Determination of the share of P replaced by Sb at which BP (zinc blende) attains a specified transverse speed of sound

Which share of P replaced by Sb gives BP (zinc blende) a transverse speed of sound of 5.2 km/s, to a tolerance of 0.2 km/s? Runs with PET-OMAD-S in UPET 0.3.1 settle the question. Only the settings 0, 25, 50, 75 and 100 % may be used for the runs.

The search begins at 0 %, which gives 6.7 km/s. At the extreme setting used first, the value was too high. This leaves only the settings on one side to be tried. The run at 50 % gives 4.3 km/s.

Drawing a straight line through the two latest results gives roughly 31 %. The run is made at 25 %, the nearest available, and returns 5.1 km/s. This falls within the tolerance of the target, so the search ends.

For reference, the runs are set out below in the order in which they were made.

| share replaced (%) | transverse speed of sound (km/s) |
|---|---|
| 0 | 6.7 |
| 50 | 4.3 |
| 25 | 5.1 |